I searched 10 manganese vacancies for a defect formation energy of 1.0 eV, allowing 0.2 eV either way, calculating one candidate at a time with r2SCAN in VASP.

The table below lists the outward shift of the neighbours of each candidate, taken from earlier calculations.

```
candidate   crystal structure                        defect  mean outward shift of neighbours (Å)
MnRh2O4                spinel  Mn vacancy, cell of 27 atoms                                  0.15
MnSi                    P2_13  Mn vacancy, cell of 31 atoms                                 -0.05
MnPd                CsCl type  Mn vacancy, cell of 31 atoms                                 -0.06
KMnBi                  P4/nmm  Mn vacancy, cell of 23 atoms                                 -0.06
MnNiSb           half-Heusler  Mn vacancy, cell of 23 atoms                                  0.04
MnO2                   P4_2nm  Mn vacancy, cell of 35 atoms                                  0.11
MnAlGe                 P4/nmm  Mn vacancy, cell of 23 atoms                                 -0.04
ZrMnF6                  Fm-3m  Mn vacancy, cell of 31 atoms                                  0.10
LiMn2InTe4              I-42m  Mn vacancy, cell of 31 atoms                                 -0.06
MnAl2O4                spinel  Mn vacancy, cell of 27 atoms                                  0.07
```

For manganese vacancies, the earlier data suggest a pattern: the outward shift of the neighbours and the defect formation energy mostly rise together. So when I needed a higher defect formation energy, I looked at candidates with a larger outward shift of the neighbours. The search began with the Mn vacancy in MnRh2O4, which gave a defect formation energy of 4.0 eV. That is too high, so I moved to a crystal with a smaller outward shift of the neighbours: the Mn vacancy in MnNiSb, at 0.04 Å. It gave 1.7 eV. Too high. I picked the Mn vacancy in MnAlGe next, with a smaller outward shift of the neighbours of -0.04 Å, and obtained 0.9 eV. That matches the target of 1.0 eV within the tolerance, which makes this crystal the one sought. The search took three runs.